Finding the strain along [111] under uniaxial stress at which MgSe (rock salt) reaches a target minimum direct gap

At what strain along [111] under uniaxial stress does MgSe (rock salt) reach a minimum direct gap of 3.413 eV, within 0.020 eV? Calculations with HSE06 in VASP can answer that, as follows. For the structures themselves, a relaxation with r2SCAN was done first, and these calculations start from it. The set of settings is fixed at -4.5, -3, -1.5 and 0 %, and runs outside that set are not possible.

The first calculation is at 0 % and yields 3.526 eV. At an end of the range, the first value was too high. There is nothing further out to try, so the search steps inward to -3 %, where the value is 3.385 eV. The results at -3 % and 0 % bracket the target. A run at -1.5 %, in between, gives 3.464 eV. Between the neighbouring settings -3 % and -1.5 % the result passes through 3.413 eV, but neither run lands within tolerance, so no setting qualifies. The nearest is -3 %, giving 3.385 eV. A linear estimate between the two places the target near -2.5 %.